Which of 11 crystals of space group P-3m1 that contain oxygen has a Debye temperature of 331.70 K, within 20.00 K? We calculate the Debye temperature for one candidate at a time, using PBE in VASP.

We start from what is known. The following table lists the mean atomic mass of each candidate.

```
candidate,mean atomic mass (u)
NaLiV2O4,24.48
NaLiNb2O4,34.97
NaLiTa2O4,56.98
LaYGa2O6,46.33
LuInCu2O4,60.11
ScAl2GaO6,26.46
Lu2O3,79.59
CsAu3O2,125.97
LuYO3,62.37
Mg3SO2,22.83
Gd2O3,72.50
```

Earlier results for crystals of space group P-3m1 that contain oxygen show that those with a higher mean atomic mass mostly have a lower Debye temperature. We use this to guide the choice.

1. First in line is CsAu3O2. The calculated Debye temperature is 59.29 K.
2. That is too low, so next we pick a crystal with a lower mean atomic mass: Lu2O3, at 79.59 u. It gives 294.60 K.
3. The last two results define a straight line. It reaches the target at a mean atomic mass of roughly 72.28 u, so we take Gd2O3, with 72.50 u. The result is 302.07 K.
4. From the last two points, a straight line gives a mean atomic mass of about 44.38 u for the target. We pick LaYGa2O6, whose mean atomic mass of 46.33 u is nearest, and obtain 442.39 K.
5. A straight line through the last two results puts the target at a mean atomic mass of about 66.97 u. Of the crystals left, LuYO3 comes nearest, with 62.37 u. It gives 330.83 K.

The result lies within the tolerance, so we have found the crystal we wanted after five runs.